At which biaxial strain in the (001) plane does the mean nearest-neighbour distance of CrAlCo2 (Heusler) reach 2.4457 Å, within 0.0008 Å? We answer this with PBEsol calculations in VASP. The search is limited to the settings 0, +0.8, +1.6 and +2.4 %.

The first run, at 0 %, gives 2.4406 Å. The current result is too low, and stretching a crystal usually moves its atoms apart. The next run therefore uses +1.6 % and yields 2.4506 Å.

The last two runs, joined by a straight line, point to roughly +0.82 %. At +0.8 %, the nearest available setting, the result is 2.4455 Å. With the result inside the tolerance around the target of 2.4457 Å, the search finishes after three runs.